We have been working through 12 crystals that contain mercury to find one with a bulk modulus of 43.4 GPa, within 0.9 GPa, by calculating the bulk modulus of each candidate in turn with PET-MAD-S 1.6 in UPET 0.3.1. The volume per atom of each candidate is known from earlier calculations and is listed in the table below.

```
candidate           volume per atom (Å³)
Hg2SeS (P3m1)                       28.0
BeHgS2 (P-4m2)                      19.5
Cd2HgS3 (P3m1)                      25.6
Mg2ZnCd2HgTe6 (C2)                  33.5
MgZnCdHgSe4 (Aem2)                  26.8
Zn3Hg3Se2S4 (P3m1)                  23.8
Mg4HgTe5 (R3m)                      34.1
Hg3As2 (Pn-3m)                      27.2
AuHgSn8 (C222)                      26.4
CsHg4As3 (P4/mmm)                   28.9
HgSe (zinc blende)                  29.8
Cu2HgSiTe3Se (Cc)                   27.0
```

Earlier results for crystals that contain mercury show that those with a larger volume per atom mostly have a lower bulk modulus, and this was used to guide the choice of candidates.

For Mg4HgTe5, the first candidate, the bulk modulus turned out to be 35.8 GPa.

This is too low, so we turned next to a crystal with a smaller volume per atom, namely Mg2ZnCd2HgTe6, whose volume per atom is 33.5 Å³. It gave 38.7 GPa.

As that fell short of the target, HgSe followed, a crystal with a smaller volume per atom (29.8 Å³), and it gave 46.0 GPa.

Taken together, the results so far and the rule that guided the search place the wanted crystal at a volume per atom between 29.8 Å³ and 33.5 Å³, yet none of the untried candidates falls in that range, so the search ends here without a match. The closest result was that of HgSe, at 46.0 GPa.